Using VASP at the r2SCAN level, we calculate the minimum direct gap of 11 crystals that contain boron one at a time until a value of 4.6 eV, within 0.3 eV, is found. Known values of the mean atomic mass for all candidates are summarised as follows.

```
candidate	structure	mean atomic mass (u)
Al3BAs2P2	Pm	37.94
AlGa2BAs4	Cm	59.62
InBN2	I-42d	38.41
B2PN	Pmc2_1	16.65
BPO4	P3_121	17.63
YScB4N6	Cm	21.76
BPO4	I-4	17.63
ScGa2BN4	P3m1	31.41
AlBN2	R3m	16.45
In5BN6	R3	55.75
GaB2N3	Imm2	22.23
```

The choice of candidates is guided by the observation, from earlier results for crystals that contain boron, that a higher mean atomic mass tends to coincide with a smaller minimum direct gap.

We begin with InBN2, for which the minimum direct gap is 2.2 eV. Since the result lies below the target, the next candidate should have a lower mean atomic mass. The choice is YScB4N6 (21.76 u), giving 2.5 eV. The result is below the target, so AlBN2, with a lower mean atomic mass of 16.45 u, is calculated next and gives 4.6 eV. The result agrees with 4.6 eV within the tolerance, so this crystal is the one sought.